# AgPS3 (C2/m): thickness of a film with (110) faces for a specified band gap

Task: find the thickness of a film with (110) faces at which the band gap of AgPS3 (C2/m) reaches 1.399 eV, within 0.010 eV. Calculations with vdW-DF-cx in SIESTA answer this. The calculations used structures previously relaxed with PBE. Runs are possible only at 5.7, 11.3, 17 and 22.6 Å.

Starting at 5.7 Å gives 1.586 eV.

The first run already used a setting at the end of the range, and its value came out too high. That leaves only the settings on one side of it, so the next run uses 11.3 Å. It gives 1.529 eV.

The trend is correct but the target is not reached. At 17 Å: 1.453 eV.

The step moved toward the target but fell short, so 22.6 Å is next: 1.394 eV.

This is close enough to 1.399 eV. The search is complete.